The goal is to find the strain along [110] under uniaxial stress at which the minimum direct gap for ScGaB2N4 (P-42m) comes to 2.621 eV, within 0.002 eV. I ran PBE calculations in CP2K 2026.2 at several settings. Before these calculations, the structures had been relaxed with PBEsol, which is another method. Only -0.8, 0, +0.8 and +1.6 % are available as settings for the runs, so intermediate values can't be checked directly.

At 0 %, the first calculation comes out at 2.583 eV. Too low. With only one point it isn't clear which way to move, so I tried +1.6 % next and got 2.626 eV. With the target bracketed by 0 % and +1.6 %, the next setting is +0.8 %, between them. That gives 2.621 eV. That sits within the tolerance of the target, so no further runs are needed. Total: three runs.

Below is the full list of runs, in the same order as they were carried out.

| strain (%) | minimum direct gap (eV) |
|---|---|
| 0 | 2.583 |
| 1.6 | 2.626 |
| 0.8 | 2.621 |